# Searching among crystals of four elements for a target minimum direct gap

The question is which of 11 crystals of four elements reaches a minimum direct gap of 2.1 eV, to within 0.1 eV. Each candidate is calculated in turn using r2SCAN in VASP. All structures used here had first been relaxed with PBEsol.

Each candidate's mean atomic mass is known in advance and is given in the following table.

| candidate | mean atomic mass (u) |
|---|---|
| YCuSO (R3m) | 50.1 |
| LaLu2YO6 (P4/mmm) | 67.4 |
| LaYSi2O7 (C2) | 36.0 |
| SrAlS2F (P4/mmm) | 39.5 |
| ZrHfSi2Se8 (I-4m2) | 79.8 |
| YCuSO (Pmm2) | 50.1 |
| Ti2SnPb3O9 (P4/mmm) | 65.3 |
| Ba2TeSeO6 (Pm) | 57.7 |
| Al2Ga3Bi2Sb3 (R3m) | 104.6 |
| Sr2SeSO6 (Pm) | 38.2 |
| Sr2NbInO6 (P4/mmm) | 47.9 |

Earlier results for crystals of four elements show that those with a higher mean atomic mass mostly have a smaller minimum direct gap. This was used to guide the choice of the next candidate. YCuSO (Pmm2) is calculated first, with a result of 0.6 eV. Too low, so a crystal with a lower mean atomic mass is tried: LaYSi2O7, at 36.0 u, which gives 5.4 eV. A straight line through the last two results puts the target at a mean atomic mass of about 45.7 u. Of the remaining candidates, Sr2NbInO6 comes nearest (47.9 u), and it gives 2.1 eV. The search stopped here, since this crystal gives the required value within the tolerance.